The task is to find the biaxial strain in the (001) plane at which Hf2NiPtSi4 (Pm) has a mean nearest-neighbour distance of 2.5032 Å. A result within 0.0007 Å counts. We use PBEsol in VASP 6.6.1. Runs are possible at -1.5, -0.75, 0, +0.75 and +1.5 %, and at no other setting.

The first run is at +1.5 %. It gives 2.5077 Å.
So far the value is too high. Since stretching a crystal usually moves its atoms apart, the search moves to +0.75 %. That run gives 2.5034 Å.
That meets the tolerance. No further runs are needed.